The aim here is to find the share of Cd replaced by Mg at which Cd (hcp) has a lattice parameter a of 2.96 Å, within 0.01 Å. The calculations use PBEsol in VASP 6.6.1. The available runs cover 0, 16.7, 66.7, 83.3 and 100 %, and nothing in between or beyond.

A first calculation at 83.3 % comes out at 3.13 Å. Too high so far. To see which way the value moves, we add a run at 16.7 %, which gives 3.00 Å. Right direction, too small a step. A run further along, at 0 %, comes out at 2.96 Å. This lands within the tolerance around the target of 2.96 Å, so no further runs are needed.

For reference, this is the full set of runs, in the order in which we made them.

| share replaced (%) | a (Å) |
|---|---|
| 83.3 | 3.13 |
| 16.7 | 3.00 |
| 0 | 2.96 |